Using HISS in the unnamed code, I calculated the band gap for one candidate at a time, to find which of 13 crystals that contain germanium reaches 2.3 eV within 0.3 eV.

The table below lists the mean nearest-neighbour distance of each candidate, as known from earlier calculations.

```
candidate,structure,mean nearest-neighbour distance (Å)
Pd4SiGe,P4/mmm,2.461
Hf3TaSiGe,Aem2,2.694
Zr2Ti2SiGe,P4mm,2.617
ZnGeP2,I-42d,2.329
LiNi2Ge,Heusler,2.416
FeCoRuGe,F-43m,2.534
SiGe,zinc blende,2.391
Ba2GeO4,I4/mmm,2.134
GePbP2,I-42d,2.466
CdGeAsP,I2_12_12_1,2.413
HfGeO4,I4_1/a,1.817
Zr2SiGeO8,I-4m2,1.746
Ru2SiGe,P2_1,2.386
```

Among crystals that contain germanium, a larger mean nearest-neighbour distance has mostly gone together with a smaller band gap in earlier results, and this guided the search. The first calculation, for Pd4SiGe, gave 0.0 eV. That is too low, so I took a crystal with a smaller mean nearest-neighbour distance next: Ba2GeO4, with a mean nearest-neighbour distance of 2.134 Å. It gave 5.3 eV. On a straight line through the two latest results, the target corresponds to a mean nearest-neighbour distance of about 2.319 Å. Among the remaining crystals, ZnGeP2 is closest at 2.329 Å. It gave 2.2 eV. That result identifies the crystal I was looking for, and no further candidates were examined.